Task: find the biaxial strain in the (0001) plane that brings the density of states near the Fermi level of Zr2AgC (P6_3/mmc) to 0.762 states/eV per atom (tolerance 0.006 states/eV per atom). Method: PBEsol, program: FLEUR MaX-R8.1. The set of settings for which results can be obtained is limited to -1, -0.5, 0, +0.5 and +1 %.

Starting at 0 % gives 0.813 states/eV per atom.

Too high, direction unknown. Second run at -0.5 %: 0.786 states/eV per atom.

From the last two runs, a straight line puts the target near -0.94 %. Taking the closest setting, -1 %, gives 0.762 states/eV per atom.

The deviation from the target 0.762 states/eV per atom is within the tolerance. The search ends here.